The biaxial strain in the (0001) plane at which HfMoN2 (P-3m1) attains a specified volume per atom

For HfMoN2 (P-3m1), the question is which biaxial strain in the (0001) plane yields a volume per atom of 10.74 Å³, within 0.05 Å³. The answer is sought through PBE calculations performed with Quantum ESPRESSO. Only the settings -3, -1.5, 0, +1.5 and +3 % are accessible to the calculations.

The search begins at −3 %, which gives 10.51 Å³. At this stage the result is too low. It is known that stretching a crystal usually gives it more volume. The search therefore moves to 0 %, where the value is 11.01 Å³. The straight line through the previous two results meets the target at about −1.6 %. Taking the nearest available setting, −1.5 %, the value obtained is 10.76 Å³. The target is thereby reached within the tolerance, which ends the search after a total of three runs.